This search looks for the biaxial strain in the (001) plane that gives Ba2Mn2BiSb3 (I4mm) a strain normal to the plane of −2.685 %, within 0.300 %. All runs use PBE in VASP 6.6.1. Only a fixed set of settings is available for runs, namely -3, -1.5, +1.5 and +3 %.

We start at −3 % and get 2.710 %.

So far the result is too high. The physics helps here: a crystal that is stretched in a plane usually gets thinner across it. Following that, we go to +1.5 %, which gives −1.308 %.

The last two runs, joined by a straight line, point to about +3.0 %. So we take +3 %, the closest available setting, which gives −2.677 %.

The target of −2.685 % is met within the tolerance, and the search ends here.